PBE calculations in VASP are run one candidate at a time to find which of 10 crystals that contain lithium has a density of 11.5 g/cm³, within 0.1 g/cm³.

Each candidate's mean atomic mass is known beforehand and shown in the table below.

\begin{tabular}{lrr}
\hline
candidate & structure & mean atomic mass (u) \\
\hline
LiB2 & P-6m2 & 9.5 \\
LiP2 & P6\_422 & 23.0 \\
Li4HgS3 & P3m1 & 40.6 \\
Li3H2 & R32 & 4.6 \\
LiAl4O & P3m1 & 21.8 \\
LiHf4O3 & P-6m2 & 96.1 \\
Li3O2 & Pn-3m & 10.6 \\
LiCl & zinc blende & 21.2 \\
Li2NbO6 & P-3m1 & 22.5 \\
LiBe & CsCl type & 8.0 \\
\hline
\end{tabular}

Guiding the choice here is a trend from earlier results for crystals that contain lithium, in which a higher mean atomic mass mostly comes with a higher density.

First, Li3O2 is calculated, giving 1.9 g/cm³.

LiHf4O3 follows, as its mean atomic mass of 96.1 u is higher and the last result was too low. The result is 11.5 g/cm³.

The search is complete, since this crystal's result is within the tolerance.